Screening of crystals that contain caesium by band gap

The aim is to find, among 14 crystals that contain caesium, one with a band gap of 2.223 eV within 0.090 eV. Candidates are calculated one after the other with PBEsol in GPAW. All calculations start from structures relaxed with r2SCAN.

The mean atomic mass of each candidate is already known and is listed below.

| candidate | mean atomic mass (u) |
|---|---|
| CsKSn4Cl10 (I422) | 63 |
| Cs2PbCl6 (Fm-3m) | 76 |
| Cs2PtC2 (P-3m1) | 97 |
| Cs2AgSbI6 (P4/mmm) | 126 |
| CsSnIBrCl (P4/mmm) | 99 |
| Cs2InAuI6 (P4/mmm) | 134 |
| CsFeS2 (Immm) | 63 |
| CsAg2IBrCl (Pmmn) | 98 |
| CsSnBr2Cl (P4/mmm) | 89 |
| CsAg2IBrCl (Amm2) | 98 |
| CsAg2I2Br (Cmcm) | 114 |
| Cs3PdF5 (P4/mbm) | 67 |
| CsHgIBr2 (P4/mmm) | 124 |
| CsScI4 (Cmmm) | 114 |

Among crystals that contain caesium, a higher mean atomic mass has mostly gone with a smaller band gap in earlier results, and the search uses this as a guide.

A first calculation for Cs2AgSbI6 gives 0.000 eV. Being below the target, this calls for a lower mean atomic mass. Cs2PbCl6, at 76 u, gives 1.387 eV. The result falls short of the target. The next candidate therefore has a lower mean atomic mass: CsKSn4Cl10 (63 u), which gives 2.863 eV. From a straight line through the two latest results, the target corresponds to a mean atomic mass of roughly 69 u. Among the remaining crystals, Cs3PdF5 (67 u) is closest. Its result is 2.214 eV. This result lies within the tolerance, so this crystal is the one looked for.